At what biaxial strain in the (0001) plane is the volume per atom of Cd2PI (R3m) equal to 31.51 Å³, within 0.07 Å³? PET-OMat-S+D3(BJ) calculations in UPET 0.3.1 give the answer. The search is limited to -1.5, -0.75, 0, +0.75 and +1.5 %, as runs at other settings are not possible.

First run: -1.5 %, result 30.57 Å³. -0.75 % comes next, because stretching a crystal usually gives it more volume and the value so far is too low. It gives 30.88 Å³.

The last two results, joined by a straight line, hit the target at about +0.77 %. A run at +0.75 %, the nearest setting, gives 31.54 Å³. That result is close enough to 31.51 Å³. The search stops after three runs.